**Among crystals of four elements, one crystal with the wanted maximum zone-centre phonon frequency without LO shift**

Calculations with GFN1-xTB in tblite are made for one candidate after another, to find which of 9 crystals of four elements has a maximum zone-centre phonon frequency without LO shift of 325.4 cm⁻¹ within 20.0 cm⁻¹.

From earlier calculations, the candidates have the following values of volume per atom.

```
candidate	structure	volume per atom (Å³)
Al3Ga4As6P	I-4m2	22.87
In4SbAs2P	P3m1	29.11
Al4SbAs2P	Amm2	22.40
HfTi3C2N2	Pmm2	9.92
Al4Ga2SbAs5	P3m1	23.11
LiAg3Br2Cl2	P4mm	22.39
TaSi3Ge3C	P3m1	19.19
WMoSe3S	Cm	18.58
AlB3P2N2	R3m	10.49
```

Previous calculations on crystals of four elements show a tendency for the maximum zone-centre phonon frequency without LO shift to be lower when the volume per atom is larger, and this informs the selection.

The calculation for TaSi3Ge3C, the first candidate, gives a maximum zone-centre phonon frequency without LO shift of 765.0 cm⁻¹. As the value is above the target, In4SbAs2P is tried next, having a larger volume per atom (29.11 Å³). It yields 327.2 cm⁻¹. This crystal is the one sought, and the search ends here.